**Locating the pressure at which Pb6SeS5 (C2/m) attains a given lattice parameter b**

For Pb6SeS5 (C2/m), the question is which pressure brings the lattice parameter b to 5.809 Å, within 0.010 Å. This is answered by calculations with PBEsol in GPAW. Runs are limited to 0, 2, 4 and 8 GPa, and no intermediate settings are available.

A first calculation is made at 0 GPa and gives 5.928 Å.

So far the value is too high. It is known that pressure usually shortens the lattice parameters. The search therefore moves to 4 GPa, which gives 5.811 Å. The result is within the tolerance of the target value, so no further runs are needed.